Our question is this: which share of Sc replaced by Al brings the lattice parameter b of YSc4N5 (Immm) to 4.584 Å, to within 0.007 Å? To find out, we run calculations with PET-MAD-S 1.6 in UPET. For this question, the runs are limited to 0, 25, 50, 75 and 100 %. Other settings cannot be computed here.

Our first run is at 100 %. It gives 4.409 Å. Here is what we know so far: the first run used the end of the range, and its value is too low. The remaining settings all lie on one side of it. Trying 75 % next, we get 4.482 Å. A linear estimate based on the last two runs points to about 40 %. At 50 %, the nearest available setting, the result is 4.540 Å. Following a straight line through the last two runs, the target should be at about 31 %. So we try 25 %, the nearest available setting, and get 4.569 Å. Good direction, but not enough. We try 0 %, further on, which gives 4.586 Å. We have hit the target of 4.584 Å closely enough, so no more runs are needed. In total the search took five runs. For exactly 4.584 Å, interpolation between the runs gives a setting of about 2.9 %.